On the share of Nb replaced by Ta required for a given lattice parameter a in Nb (bcc)

This page records a search for the share of Nb replaced by Ta that brings the lattice parameter a of Nb (bcc) to 3.280 Å (tolerance 0.001 Å), using PBEsol as implemented in GPAW 26.7.0. Runs can be carried out at 0, 25, 50, 75 and 100 % and at no other settings.

The value obtained at 0 %, the starting point, is 3.268 Å. With the first run at the outermost setting and its value too low, only settings on the opposite side are left to consider. The next run, at 25 %, gives 3.273 Å.

A straight line through the last two runs reaches the target at about 60 %. The nearest available setting, 50 %, gives 3.276 Å. From a linear estimate based on the last two runs, about 83 % is expected to give the target. The calculation is therefore run at 75 % and returns 3.280 Å. This agrees with the target of 3.280 Å within the tolerance, and the search ends after four runs.